# Strain along [010] under uniaxial stress as a control parameter for the transverse strain of NiRuWMo (Pmm2)

For NiRuWMo (Pmm2), the strain along [010] under uniaxial stress is sought at which the transverse strain comes to 0.27 %, with a tolerance of 0.05 %. The runs are r2SCAN calculations performed in VASP. Only the settings -1.6, -0.8, +0.8 and +1.6 % are accessible to the calculations.

The first run, at -1.6 %, gives 0.54 %.

The current value is too high. It is known that a crystal that is stretched in one direction usually shrinks across it. The search therefore moves to -0.8 %, which yields 0.26 %.

Since this is within the tolerance, the search terminates here, having required two runs.